### Crystals that contain fluorine: selection by minimum direct gap

Calculations with G0W0@PBEsol in VASP, made for one candidate at a time, are used to identify which of 10 crystals that contain fluorine has a minimum direct gap of 2.910 eV, within 0.300 eV. The geometries come from an earlier relaxation with PBEsol.

Each candidate's mean atomic mass, known beforehand, is given in the following table.

| candidate | mean atomic mass (u) |
|---|---|
| LiF (rock salt) | 13 |
| CsAgClF (P4/mmm) | 74 |
| Sr2ClF3 (R3m) | 45 |
| KNaGeF6 (F-43m) | 28 |
| NaAgF2 (P4/mmm) | 42 |
| RbF (rock salt) | 52 |
| Cs2SiF6 (Fm-3m) | 45 |
| CsNaGeF6 (F-43m) | 38 |
| NaTlGeF6 (F-43m) | 46 |
| GaF3 (R-3c) | 32 |

Previous results show a trend within crystals that contain fluorine: a higher mean atomic mass mostly goes with a smaller minimum direct gap. The search uses this to choose.

First in line is LiF. Its calculated minimum direct gap is 13.495 eV.

Too high a result leads to CsAgClF, a candidate with a higher mean atomic mass (74 u). The calculation gives 2.954 eV.

That crystal meets the target of 2.910 eV, and the search stops here.